Calculations with PET-MAD-S 1.6 in UPET 0.3.1 are used to find out at which biaxial strain in the (001) plane the density of TiWSn4 (Fdd2) equals 8.870 g/cm³, to within 0.020 g/cm³. Calculations are possible at 0, +1.5, +3 and +4.5 %. Settings in between these values are not covered.

The first run, at 0 %, gives 9.213 g/cm³. The current result is too high. Since stretching a crystal usually lowers its density, the next setting is chosen on the side that corrects this, which is +3 %. It gives 8.872 g/cm³. This value matches 8.870 g/cm³ within the tolerance, which ends the search.